Out of 12 crystals of space group Cm, we want the one with a volume per atom of 19.2 Å³ within 0.5 Å³. The volume per atom comes from MACE-MPA-0 calculations in MACE, done candidate by candidate. The table below lists the mean atomic mass of each candidate, which is already known.

\begin{tabular}{lr}
\hline
candidate & mean atomic mass (u) \\
\hline
AlGa4SbAs4 & 72.7 \\
TaNb5N10 & 49.1 \\
Al5InN6 & 27.8 \\
Ti5Se3S & 56.5 \\
Sc2AlGa3P3N3 & 38.4 \\
MgCu2SiSe3S & 56.1 \\
Ga6P5N & 48.9 \\
SiGeO4 & 27.5 \\
GaInP2 & 61.6 \\
Al6AsN5 & 25.6 \\
Sc3InO6 & 34.6 \\
Sc3Al3Ga2N8 & 29.2 \\
\hline
\end{tabular}

Earlier results for crystals of space group Cm show that those with a higher mean atomic mass mostly have a larger volume per atom. We use this to guide the choice among the candidates. We start with Al6AsN5, which gives 12.3 Å³. Below target, so we go to Ga6P5N, whose mean atomic mass is higher at 48.9 u. Result: 18.9 Å³. That is close enough to 19.2 Å³, and this crystal is the one we were after.